At which share of Hf replaced by V does the mean nearest-neighbour distance of HfN (rock salt) come to 2.25 Å, within 0.01 Å? We settle this by calculations with PBEsol in the unnamed plane-wave code. Calculations are available only at the following settings: 0, 25, 50, 75 and 100 %.

We begin at 50 % and obtain 2.16 Å. The value is too low, and the direction to move is not yet known, so a second run follows at 100 %. It yields 2.04 Å. That moved away from the target. The next run is therefore on the other side, at 25 %, and gives 2.22 Å. Since the last step helped but fell short, we take a further step to 0 %, which gives 2.25 Å. With that, the target is met within the tolerance, and the search ends.